Control of the work function of Ti2NbCN2 (Immm) by thickness of a film with (001) faces

The aim was to find the thickness of a film with (001) faces that brings the work function of Ti2NbCN2 (Immm) to 3.186 eV, within 0.009 eV. The calculations used PBEsol in VASP. Runs can be performed at 4.6, 9.1, 13.7 and 18.3 Å, and at no other setting.

The starting point was 13.7 Å, which gave 3.236 eV. The value was too high, but one run cannot show the direction. We therefore ran a second calculation at 18.3 Å and obtained 3.295 eV. The last run moved away from the target, so we went to the opposite side, at 9.1 Å. This gave 3.185 eV. This meets the tolerance. In total, the search required three runs.

The table below lists all runs described above in the order in which they were performed.

| thickness (Å) | work function (eV) |
|---|---|
| 13.7 | 3.236 |
| 18.3 | 3.295 |
| 9.1 | 3.185 |